### Finding the pressure that gives CaMgCuO3 (Imm2) the right volume per atom

This search looks for the pressure that brings the volume per atom of CaMgCuO3 (Imm2) to 10.95 Å³, to within 0.05 Å³, using MACE-MPA-0 in MACE. Because runs can only be performed at 0, 4, 8 and 12 GPa, the question comes down to choosing among these settings.

A first calculation at 0 GPa yields 11.63 Å³.

So far the result is too high. Physics offers a guide here: pressure lowers the volume per atom. Following that hint, the next run uses 8 GPa and yields 10.95 Å³.

That falls inside the tolerance, which brings the search to a close.